Finding the thickness of a film with (110) faces that gives LiF (rock salt) a target ionisation energy

We want to find the thickness of a film with (110) faces at which LiF (rock salt) has an ionisation energy of 7.534 eV, give or take 0.020 eV. The runs use rSCAN in GPAW 26.7.0. You can choose from 4.3, 7.2, 10.1 and 12.9 Å. Other settings cannot be run.

The first run, at 12.9 Å, gives 7.589 eV.
With the first run at the end of the range already too high, every remaining candidate lies on one side. The workflow picks 10.1 Å and obtains 7.587 eV.
The direction is right and the step was too short. Going on to 7.2 Å, we get 7.547 eV.
This is within the tolerance of the target, so the search stops here.